# Search over thickness of a hydrogen-capped film with (10-10) faces for a target electron affinity of SiC (wurtzite)

The task was to determine at which thickness of a hydrogen-capped film with (10-10) faces SiC (wurtzite) has an electron affinity of 2.369 eV to within 0.030 eV. I answered it with PBE runs in Quantum ESPRESSO 7.5. Before these calculations, I relaxed all structures with PBEsol. I can only run calculations at the following settings: 5.3, 8, 10.7 and 13.3 Å.

At 10.7 Å, the first result was 2.235 eV. The value is below the target. To find the direction, I tried 5.3 Å, which gave 1.662 eV.

That moved away from the target. I turned to the other side and tried 13.3 Å, which gave 2.351 eV. The result lies within the tolerance of the target, so no further runs are needed.